## Looking through crystals that contain nitrogen for a set value of minimum direct gap

Among 16 crystals that contain nitrogen, we look for one with a minimum direct gap of 1.491 eV, to within 0.100 eV. Each candidate is calculated in turn, with vdW-DF in SIESTA 5.4.2. The crystal structures had been relaxed beforehand, using PBEsol. The table below gives the mean atomic mass of each candidate, which is known beforehand.

| candidate | structure | mean atomic mass (u) |
|---|---|---|
| LaCN2Cl | P2_1/m | 42.9 |
| AlGa2BN4 | Pm | 29.2 |
| ScInN2 | Pna2_1 | 46.9 |
| YGa2BN4 | Pm | 36.9 |
| AlGa2N3 | Cm | 34.7 |
| GaInN2 | P3m1 | 53.1 |
| YScN2 | C2/m | 40.5 |
| Ga3AlN4 | Cm | 36.5 |
| YSc2InN4 | Pmmm | 43.7 |
| Ga2InBN4 | Pm | 40.1 |
| ScGaN2 | C2/m | 35.7 |
| InAlN2 | P3m1 | 42.5 |
| YSc3Ga3In2N9 | P31m | 43.8 |
| RbYCdN2 | P222 | 63.0 |
| Sc2Al2GaInN6 | C2 | 34.4 |
| ScInN2 | P3m1 | 46.9 |

The choice is guided by earlier results for crystals that contain nitrogen, in which those with a higher mean atomic mass mostly have a smaller minimum direct gap. First up is InAlN2, with a minimum direct gap of 0.164 eV. Since the result is below the target, we pick Sc2Al2GaInN6, with a lower mean atomic mass of 34.4 u. Result: 2.165 eV. A straight line through the last two results puts the target at a mean atomic mass of about 37.1 u. Of those left, YGa2BN4 comes nearest (36.9 u), and it gives 1.924 eV. Drawing a straight line through the two latest results, we expect the target near a mean atomic mass of 41.4 u. We take YScN2 (40.5 u) and get 0.681 eV. The value is too low. Going to a lower mean atomic mass, the next candidate is Ga2InBN4 at 40.1 u, giving 1.526 eV. So Ga2InBN4 is our crystal, at 1.526 eV, found after five runs.